In this exercise we look for the share of C replaced by Ge at which SiC (wurtzite) has a volume per atom of 12.62 Å³, within 0.50 Å³. The calculations are done with LDA in the unnamed plane-wave code. In this exercise the calculations can be carried out only at the settings 0, 25, 50, 75 and 100 %, so the answer must be chosen from among these values.

A first calculation at 100 % yields 20.75 Å³. The first run sat at the very edge of the available settings, and its value came out too high. That leaves only one direction in which to move, so the next run uses 75 %. The result is 17.87 Å³. A straight line through the last two runs reaches the target at about 29 %. The nearest available setting is 25 %, and it gives 12.69 Å³. That is close enough to 12.62 Å³ to meet the tolerance, and the search is therefore finished.